### Search of gallium-doped crystals that contain germanium for a wanted substitution energy

A crystal with a substitution energy of -0.93 eV, within 0.20 eV, was sought among 14 gallium-doped crystals that contain germanium. The substitution energy was calculated for one candidate after another with PBEsol in VASP.

For each candidate the distance to the site's neighbours was known beforehand from earlier calculations, as shown in the following table.

| candidate | crystal structure | defect | mean distance to neighbours (Å) |
|---|---|---|---|
| AlMoGe | P3_212 | Ga-doped, cell of 27 atoms | 2.712 |
| ZrHfGe2O8 | I-4 | Ga-doped, cell of 24 atoms | 1.859 |
| CdGeO3 | R-3c | Ga-doped, cell of 40 atoms | 1.987 |
| Si3Ge3C2 | P3m1 | Ga-doped, cell of 32 atoms | 2.123 |
| SnGeSiC | R3m | Ga-doped, cell of 28 atoms | 1.988 |
| ScTaGe2Te2 | P4mm | Ga-doped, cell of 24 atoms | 2.750 |
| ZnCu2GeS4 | I-42m | Ga-doped, cell of 40 atoms | 2.283 |
| Ge2SnC | R3m | Ga-doped, cell of 28 atoms | 2.415 |
| Si3Ge2SnN8 | C2 | Ga-doped, cell of 28 atoms | 1.908 |
| Si3GeO8 | Pmmm | Ga-doped, cell of 48 atoms | 1.929 |
| LiTaGeO5 | C2/c | Ga-doped, cell of 32 atoms | 1.832 |
| Ge2SiN4 | spinel | Ga-doped, cell of 28 atoms | 2.035 |
| Al3Pd4Ge | R3 | Ga-doped, cell of 32 atoms | 2.615 |
| PdPtGe | P-62m | Ga-doped, cell of 27 atoms | 2.626 |

For gallium-doped crystals that contain germanium, a larger distance to the site's neighbours has been found in earlier results to go mostly with a lower substitution energy. The choice was guided by this. First, Ga-doped SnGeSiC was calculated, with a result of 0.53 eV. To bring the result down, Ga-doped ZnCu2GeS4 was taken next, as its distance to the site's neighbours of 2.283 Å is larger. It gave -0.72 eV. The last two results, joined by a straight line, reach the target at a distance to the site's neighbours of about 2.333 Å. The candidate nearest to this, Ga-doped Ge2SnC (2.415 Å), gave 0.04 eV. The rule of thumb did not hold for Ga-doped Ge2SnC: its result lies further from the target. So more than the distance to the site's neighbours counts, and further candidates were calculated. To bring the result down, Ga-doped Al3Pd4Ge was taken next, as its distance to the site's neighbours of 2.615 Å is larger. It gave -0.79 eV. The target of -0.93 eV is met within the tolerance, so this crystal is the one that was sought.